Calculations with WC, run in SIESTA, were used to find the pressure that brings the change in volume per atom of Cu5W (P6_322) to −2.867 %, allowing a deviation of 0.200 %. For this question the available runs cover 3, 6, 9 and 12 GPa only.

Starting at 9 GPa, the calculation gives −4.082 %. That falls short of the target, but one run alone does not reveal the direction to take. A second run at 12 GPa yields −5.205 %. A linear estimate from the last two results puts the target near 5.8 GPa, so the next run is at 6 GPa, the closest setting available, and gives −2.906 %. This meets the target of −2.867 % within the tolerance, and the search is complete.

The runs described above are listed in the table below in the order in which they were made.

\begin{tabular}{lr}
\hline
pressure (GPa) & change in volume (\%) \\
\hline
9 & -4.082 \\
12 & -5.205 \\
6 & -2.906 \\
\hline
\end{tabular}